Target: a density of 7.590 g/cm³ for BaHfAl2O6 (P4/mmm), within 0.010 g/cm³, set by pressure. Runs use revTPSS in VASP. Runs can be performed at 0, 2.5, 5 and 7.5 GPa and at no other setting.

First run: 0 GPa, with 7.408 g/cm³. The value so far is too low. Since pressure raises the density, the next setting is 2.5 GPa, which gives 7.498 g/cm³. A straight line through the last two runs reaches the target at about 5.1 GPa. The nearest available setting, 5 GPa, gives 7.585 g/cm³. The result is within the tolerance, so the search stops here, after three runs.